### Search among crystals that contain zinc for a given maximum zone-centre phonon frequency without LO shift

Which of the 14 crystals that contain zinc reaches a maximum zone-centre phonon frequency without LO shift of 193.08 cm⁻¹, within 20.00 cm⁻¹? To answer this, PBE calculations in VASP are run for one candidate at a time.

The table below lists the volume per atom for each candidate, taken from earlier calculations.

| candidate | volume per atom (Å³) |
|---|---|
| Mg2ZnCdS4 (Pm) | 23.0 |
| BaZn4Si3 (P4/mmm) | 19.4 |
| Zn5SeS4 (R3m) | 20.8 |
| ZnS (zinc blende) | 20.2 |
| Ca4ZnO5 (I4/mmm) | 13.4 |
| Mg5Zn2O7 (C2/m) | 9.8 |
| Zn3HgTe4 (P3m1) | 31.3 |
| Mg2ZnCdO4 (P3m1) | 13.4 |
| SrLaTaZnO6 (F-43m) | 13.2 |
| Ta2Zn2O7 (Fd-3m) | 12.4 |
| KZnP (P6_3/mmc) | 25.0 |
| Zn5TeSe2S2 (I-4m2) | 23.3 |
| ZnAl2O4 (spinel) | 9.8 |
| CaZn6CdS8 (P-42m) | 22.1 |

Earlier results for crystals that contain zinc show that those with a larger volume per atom mostly have a lower maximum zone-centre phonon frequency without LO shift, and this guides the choice.

1. First in line is Mg2ZnCdO4, whose maximum zone-centre phonon frequency without LO shift is 595.00 cm⁻¹.
2. Too high. Next comes Zn5TeSe2S2, whose volume per atom is larger, at 23.3 Å³, and its result is 289.91 cm⁻¹.
3. A straight line through the last two results puts the target at a volume per atom of about 26.4 Å³. Of those left, KZnP comes nearest (25.0 Å³), and it gives 307.26 cm⁻¹.
4. Contrary to expectation, the value for KZnP is further from the target, showing that the volume per atom is not the only factor. The search continues from here. With the result too high, Zn3HgTe4 is chosen for its larger volume per atom of 31.3 Å³. It yields 181.68 cm⁻¹.

This crystal is the one the search was looking for, found after four runs.